Steering the volume per atom of MoSeS (P-6m2) with the strain along [1-100] under uniaxial stress

Which strain along [1-100] under uniaxial stress puts the volume per atom of MoSeS (P-6m2) at 17.99 Å³, allowing 0.01 Å³ either way? Runs with LDA in CP2K 2026.2 provide the answer. The calculations could be run only at -2.4, -1.6, -0.8 and 0 %.

The first run, at -0.8 %, gives 18.16 Å³. The value stands too high at this point. Because stretching a crystal usually gives it more volume, the right move is clear. The search goes to -2.4 %. There it finds 17.99 Å³. That counts as a match for 17.99 Å³. The search stops after two runs.